## A target minimum direct gap among crystals that contain tin

The search asks which of 12 crystals that contain tin has a minimum direct gap of 1.0 eV, within 0.1 eV. The minimum direct gap is calculated with PBE in VASP, one candidate at a time. Structural relaxation was done in a separate, earlier step with LDA, and the values here were computed on the resulting structures.

For every candidate, the mean atomic mass is known in advance and is listed in the following table.

```
candidate           mean atomic mass (u)
TaSn2BiO6 (I4/m)                    72.3
SiGeSn2O8 (I-4)                     38.8
BaSrZrSnO6 (F-43m)                  53.1
SrTiSnPbO6 (Pmm2)                   55.7
TiSnPb2O6 (Pmm2)                    67.7
Cd4SnSeS4 (I-4m2)                   77.6
SiSnPbO6 (P2)                       50.0
SnSiO4 (Cmmm)                       35.1
SiGe2SnO8 (C2/m)                    35.0
HfSi2GeSn2N8 (Pm)                   46.9
SnC (P6_3mc)                        65.4
GeSnTe2 (R3m)                      111.6
```

For crystals that contain tin, earlier results show that the mean atomic mass and the minimum direct gap mostly move in opposite directions, with a higher mean atomic mass usually meaning a smaller minimum direct gap. This pattern guided which candidates were tried. Calculating SrTiSnPbO6 first yields a minimum direct gap of 2.9 eV. Since the value lies above the target, the search moves to a higher mean atomic mass and takes Cd4SnSeS4 (77.6 u), which yields 1.0 eV. That result matches the target of 1.0 eV, so this crystal is the one that was sought.